The search looks among 9 crystals that contain tantalum for one with a density of states near the Fermi level of 0.794 states/eV per atom ± 0.020 states/eV per atom. Candidates are calculated one by one with SCAN+rVV10 in VASP. Before the property calculations, each structure was relaxed with r2SCAN. The following table gives the known mean atomic mass of every candidate.

| candidate | structure | mean atomic mass (u) |
|---|---|---|
| ZrTaMoSi6 | P2 | 60 |
| Ti2TaBi | P4/mmm | 121 |
| ZrTaAlC | P-6m2 | 78 |
| Ta5RuW4 | P4/mmm | 174 |
| Ta2W4Mo | R-3m | 170 |
| TiTaAlC | P-6m2 | 67 |
| ZrTaVSi6 | P2 | 55 |
| ZrTaNbSi6 | P2 | 59 |
| Ta6Nb | R-3 | 168 |

Earlier results show a trend for crystals that contain tantalum. Those whose mean atomic mass is higher mostly have a higher density of states near the Fermi level, and this guides the selection.

First, ZrTaAlC is calculated. Its density of states near the Fermi level is 0.365 states/eV per atom.

Too low. Next is Ti2TaBi, whose mean atomic mass is higher at 121 u. Result: 0.792 states/eV per atom.

This crystal meets the target of 0.794 states/eV per atom, and the search stops here.